Calculations with MACE-MPA-0, run in MACE 0.3.16, are used to find the share of Hf replaced by Sn at which Hf3GeO8 (P-4m2) has a lattice parameter a of 6.161 Å to within 0.004 Å. Only the following settings can be calculated: 0, 33.3, 66.7 and 100 %.

Starting at 66.7 % gives 6.147 Å.

This is too low, and one run does not show which way to move, so a second run is made at 100 %. It gives 6.137 Å.

Drawing a straight line through the last two results gives about 20 %, so the next run is at 33.3 %, the nearest setting. It gives 6.163 Å.

This is within the tolerance, so the search ends.